Target ionisation energy among films that contain silicon

The search covers 14 films that contain silicon, with a target ionisation energy of 6.375 eV and a tolerance of 0.090 eV. The ionisation energy of one candidate at a time is calculated with LDA in SIESTA 5.4.2. Prior to these calculations, the structures were relaxed with PBE.

Previously calculated values of band gap are as follows.

```json
[
  {"candidate": "HfSiC2(11-20)", "crystal structure": "P6_3mc", "film": "8.3 Å", "band gap (eV)": 1.041},
  {"candidate": "Si3Sn(11-20)", "crystal structure": "P3m1", "film": "8.1 Å, H-capped", "band gap (eV)": 1.456},
  {"candidate": "Sc2Si2O7(110)", "crystal structure": "C2/m", "film": "5.1 Å", "band gap (eV)": 3.429},
  {"candidate": "Al4SiO8(001)", "crystal structure": "C2/m", "film": "7.4 Å", "band gap (eV)": 2.231},
  {"candidate": "Ge2SiN4(010)", "crystal structure": "P2_1/m", "film": "4.6 Å", "band gap (eV)": 0.460},
  {"candidate": "MgSiN2(110)", "crystal structure": "I-42d", "film": "4.9 Å", "band gap (eV)": 1.967},
  {"candidate": "SiGe2Sn(110)", "crystal structure": "I-42d", "film": "6.3 Å, H-capped", "band gap (eV)": 1.190},
  {"candidate": "SiGe4(001)", "crystal structure": "C2/m", "film": "11.0 Å, H-capped", "band gap (eV)": 1.149},
  {"candidate": "Si3N4(0001)", "crystal structure": "P6_3/m", "film": "5.9 Å", "band gap (eV)": 2.199},
  {"candidate": "SiC(110)", "crystal structure": "zinc blende", "film": "9.3 Å, H-capped", "band gap (eV)": 1.983},
  {"candidate": "Si2Ge3Sn(11-20)", "crystal structure": "P3m1", "film": "6.2 Å, H-capped", "band gap (eV)": 1.335},
  {"candidate": "FeSiO3(001)", "crystal structure": "C2/c", "film": "5.0 Å", "band gap (eV)": 0.300},
  {"candidate": "Si5Sn(11-20)", "crystal structure": "P3m1", "film": "4.0 Å, H-capped", "band gap (eV)": 2.003},
  {"candidate": "HfSiO4(110)", "crystal structure": "I4_1/amd", "film": "7.0 Å", "band gap (eV)": 3.988}
]
```

Among films that contain silicon, those with a larger band gap have mostly had a higher ionisation energy in earlier results, and the search uses this as a guide.

First, Si2Ge3Sn(11-20) is calculated. Its ionisation energy is 4.795 eV. Since the value falls short of the target, a crystal with a larger band gap is chosen next. This is Al4SiO8(001), at 2.231 eV, which gives 6.895 eV. A linear estimate based on the last two results points to a band gap of about 2.009 eV, and Si5Sn(11-20), the nearest remaining candidate at 2.003 eV, yields 5.170 eV. A straight line through the last two results puts the target at a band gap of about 2.162 eV. Of the remaining candidates, Si3N4(0001) comes nearest (2.199 eV) and gives 6.316 eV. This crystal therefore meets the criterion, and the search stops after four runs.